This section determines, by calculation with SCAN in VASP 6.6.1, the pressure that gives BeO (wurtzite) a volume per atom of 6.693 Å³ to within 0.020 Å³. At settings other than 0, 5, 10 and 20 GPa, no runs could be done.

Starting at 10 GPa, one obtains 6.553 Å³. It is known that pressure lowers the volume per atom. With the current value too low, the search therefore moves to 5 GPa, where the result is 6.681 Å³. The result therefore agrees with the target of 6.693 Å³ within the tolerance, and no further run is needed.